**The bulk modulus of crystals of space group Cm and the search for a target value**

The aim is to find which of 9 crystals of space group Cm has a bulk modulus of 45.0 GPa, within 3.0 GPa. The bulk modulus is calculated for one candidate at a time with MACE-MPA-0 in MACE 0.3.16. Values of mean nearest-neighbour distance from earlier calculations are collected for all candidates in the following table.

| candidate | mean nearest-neighbour distance (Å) |
|---|---|
| Cu2HgSiTe3Se | 2.523 |
| Ta4Nb2O15 | 1.949 |
| Ge3TeSeS | 2.578 |
| Zn5SeS4 | 2.370 |
| ZnNiSeS | 2.313 |
| Al3Ga2AsN6 | 1.911 |
| Al3AsPN | 2.116 |
| Ga7InAs3P5 | 2.411 |
| GaIn4Sb4N | 2.520 |

The next candidate was chosen using a trend from earlier results for crystals of space group Cm: a larger mean nearest-neighbour distance mostly goes with a lower bulk modulus.

We start with Ta4Nb2O15, which gives a bulk modulus of 111.5 GPa. The value lies above the target. The next candidate, Ga7InAs3P5, has a larger mean nearest-neighbour distance of 2.411 Å and gives 75.1 GPa. The result is above the target, so we choose a crystal with a larger mean nearest-neighbour distance, namely Ge3TeSeS (2.578 Å). It gives 30.4 GPa. From a straight line through the last two results, the target should lie at a mean nearest-neighbour distance of about 2.523 Å. Cu2HgSiTe3Se, at 2.523 Å, is the nearest of those left and gives 46.5 GPa. This crystal is therefore the one the search was looking for.